The question addressed here is at which biaxial strain in the (10-10) plane the volume per atom of WMoN2 (P-3m1) equals 10.272 Å³ to within 0.020 Å³. Calculations with WC in SIESTA are used to answer it. The available runs are restricted to the settings 0, +0.8, +1.6 and +2.4 %.

Starting at 0 %, the calculation returns 9.962 Å³. It is known that stretching a crystal usually gives it more volume. With the present value too low, the appropriate next setting is +1.6 %, and it gives 10.172 Å³. From the last two runs, a linear estimate puts the target at approximately +2.36 %. The next run is therefore at +2.4 %, the nearest setting available, and gives 10.277 Å³. The value is within the tolerance of the target, so the search stops here, after three runs in total.